I want to find, among 10 crystals of space group P4/nmm, one with an effective electron mass of 0.31 mₑ within 0.02 mₑ. Each candidate is calculated separately with PBE+D3(BJ) in VASP. I start from the band gaps found in earlier calculations, listed here for each candidate.

<table>
<tr><th>candidate</th><th>band gap (eV)</th></tr>
<tr><td>BiClO</td><td>2.654</td></tr>
<tr><td>BaSnF4</td><td>3.533</td></tr>
<tr><td>CaGeF4</td><td>4.207</td></tr>
<tr><td>LiHO</td><td>4.373</td></tr>
<tr><td>YIO</td><td>3.413</td></tr>
<tr><td>BiBrO</td><td>2.166</td></tr>
<tr><td>PbO</td><td>1.248</td></tr>
<tr><td>LiBiSO</td><td>1.595</td></tr>
<tr><td>SrO</td><td>3.164</td></tr>
<tr><td>MgZnSn2O4</td><td>1.374</td></tr>
</table>

Among crystals of space group P4/nmm, a larger band gap has mostly gone with a larger effective electron mass in earlier results, and this guides my choice.

For BiClO, my first candidate, I obtain 0.38 mₑ. The value is too high, so the next candidate is BiBrO, with a smaller band gap of 2.166 eV. It yields 0.39 mₑ. The value for BiBrO moved the wrong way. The band gap is clearly not the only thing that counts, and I continue. To bring the value down I need a smaller band gap, so I calculate MgZnSn2O4 (1.374 eV) and find 0.41 mₑ. This is against the rule of thumb: MgZnSn2O4 lies further from the target. Other factors besides the band gap matter, so I keep searching. To bring the value down I need a smaller band gap, so I calculate PbO (1.248 eV) and find 0.31 mₑ. That matches the target of 0.31 mₑ within the tolerance, so I stop here.